We have 11 crystals of four elements and want one with a bulk modulus of 44.68 GPa, give or take 5.00 GPa. The bulk modulus is obtained from PET-OMat-S calculations in UPET 0.3.1, for one candidate after another. The following table collects the volume per atom of the candidates, as found in earlier calculations.

```
candidate,structure,volume per atom (Å³)
MgHg3SeS3,R3m,26.857
Na4Zn3HgAs4,I-42m,21.927
KBaTi2O6,Fm-3m,12.831
Cd5Hg2TeS6,R3m,27.697
Y2Sc2InN5,R3m,13.080
MgZrTlAg,F-43m,21.176
Li3CoNi5Ge3,Imm2,11.306
In2BSb2As,I-4m2,27.598
Zr2Ta3CrN6,P3m1,11.164
AlInAsP,Pmm2,24.823
Hf6CoNi3Si6,Cm,15.244
```

Earlier results for crystals of four elements show that those with a larger volume per atom mostly have a lower bulk modulus. This guides the choice of the next candidate.

1. For the first candidate, MgZrTlAg, the calculation gives 73.59 GPa.
2. To bring the value down, we pick AlInAsP, whose volume per atom of 24.823 Å³ is larger. This yields 63.32 GPa.
3. The value exceeds the target, so we turn to a crystal with a larger volume per atom. For In2BSb2As, at 27.598 Å³, the result is 53.83 GPa.
4. Too high. The next candidate, Cd5Hg2TeS6, has a larger volume per atom (27.697 Å³) and gives 47.69 GPa.

This result is within the tolerance of the target value, so the search stops, having needed four runs.